This entry records a search over strain along a shortest lattice vector under uniaxial stress for W3Se2S4 (single layer). The target is a minimum direct gap of 1.92 eV, within 0.02 eV, and each run is a GFN1-xTB calculation in tblite 0.8.0. The available runs cover -3, -1.5, 0, +1.5 and +3 % and nothing in between.

The run at 0 % comes out at 2.13 eV. The result lies above the target. I do not yet know which way to go, so I try +3 %, which gives 1.92 eV. That is close enough, so no further runs were needed.